Target volume per atom among crystals that contain lead

Which of 10 crystals that contain lead has a volume per atom of 14.078 Å³, within 0.500 Å³? Candidates are calculated one at a time with r2SCAN in GPAW 26.7.0. Known mean atomic mass for all candidates:

```
candidate    structure  mean atomic mass (u)
Ca2PbO4           Pbam                    50
Ta4SnPbC4         P3m1                   110
CeCuPbO4          I4mm                    68
Nb3Pb            Pm-3n                   121
FeSnPb            Ima2                   127
Si3SnPbC3           Pm                    56
SiSnPbC           Pmm2                    92
CaPbBi2         P4/mmm                   166
Zr2Ge3Pb4C3       P3m1                   105
NaPb         CsCl type                   115
```

In earlier results on crystals that contain lead, mean atomic masses and volumes per atom mostly rise together, a higher mean atomic mass going with a larger volume per atom. The search relies on this.

Starting with NaPb, the result is 27.307 Å³. This is too high, so the next candidate has a lower mean atomic mass: Ca2PbO4, with 50 u. It gives 13.833 Å³. The search stops here, since this crystal matches 14.078 Å³.